Tuning the mean nearest-neighbour distance of InTe (single layer) by share of Te replaced by S

Exercise: at which share of Te replaced by S does the mean nearest-neighbour distance of InTe (single layer) reach 2.5995 Å, within 0.0100 Å? Calculations with PBEsol in GPAW 26.7.0 answer this. The available settings are limited to 0, 16.7, 50, 83.3 and 100 %.

We begin at 100 % and obtain 2.5139 Å.

Since the first run sat at the end of the range and came out too low, the search can move in one direction only. Step: 50 %, giving 2.5996 Å.

Close enough to 2.5995 Å, within the tolerance. Done.